**Solution: picking one of the crystals of space group Cmmm with a set volume per atom**

Question: which of the 16 crystals of space group Cmmm reaches a volume per atom of 13.16 Å³, within 0.20 Å³? It is answered by calculating one candidate at a time with SevenNet-l3i5+D3(BJ) in SevenNet 0.13.0. The mean atomic mass of each candidate is already known:

| candidate | mean atomic mass (u) |
|---|---|
| MgZnO2 | 30 |
| ZrTi2Pb3O9 | 64 |
| Mg3ZnO4 | 25 |
| HfSiO4 | 45 |
| ZrGeO4 | 38 |
| BiSbO4 | 66 |
| TiGeO4 | 31 |
| Ti2SnPb3O9 | 65 |
| ZrSiO4 | 31 |
| HfTi3O8 | 38 |
| GePbO4 | 57 |
| ZrSiGe2O8 | 33 |
| GeSnO4 | 43 |
| HfGeO4 | 53 |
| BaSrO4 | 48 |
| ZrSi3O8 | 25 |

Among crystals of space group Cmmm, a higher mean atomic mass has mostly gone with a larger volume per atom in earlier results, so the search uses this as a guide.

For GePbO4, the first candidate, the calculation gives 11.95 Å³.

Too low. Next is BiSbO4, chosen for its higher mean atomic mass of 66 u, and it gives 14.31 Å³.

A straight line through the last two results puts the target at a mean atomic mass of about 62 u. Of the crystals left, ZrTi2Pb3O9 comes nearest (64 u) and gives 13.14 Å³.

Here the crystal meets the target of 13.16 Å³, and no further candidates need checking.